### Finding the biaxial strain in the (001) plane that gives MoB (Cmcm) a chosen strain normal to the plane

The target is a strain normal to the plane of 0.58 % for MoB (Cmcm), within 0.10 %, and the variable to adjust is the biaxial strain in the (001) plane. Each run was a calculation with HSE06 in the unnamed plane-wave code. Because the available runs cover just -1.6, -0.8, +0.8 and +1.6 %, the question can only be answered to the resolution of these settings.

I started at +0.8 %, which gives -0.51 %. It is known that a crystal that is stretched in a plane usually gets thinner across it. As the result up to this point was too low, this pointed towards -1.6 %, which gave 1.06 %. A straight line through the last two runs reaches the target at about -0.87 %. The nearest available setting is -0.8 %, which gives 0.52 %. This is close enough to 0.58 % to meet the tolerance, and so the search ended.